Which strain along [1-100] under uniaxial stress brings the volume per atom of NaSn2As2 (R-3m) to 25.47 Å³? We accept results within 0.02 Å³. Each run is done with GPAW at the PBEsol level. Runs can be done at -1.2, 0, +1.2 and +2.4 % and nowhere else. Any answer has to come from one of these settings.

The first run, at 0 %, gives 25.37 Å³. The search stands at a value that is too low. It is known that stretching a crystal usually gives it more volume. Following that, the next setting is +2.4 %. It gives 25.62 Å³. A linear estimate from the last two points puts the target near +1.0 %. We run +1.2 %, the closest setting. It gives 25.48 Å³. That is close enough to 25.47 Å³. We stop after three runs.

The table below lists every run described above, in the order it was made.

| strain (%) | volume per atom (Å³) |
|---|---|
| 0 | 25.37 |
| 2.4 | 25.62 |
| 1.2 | 25.48 |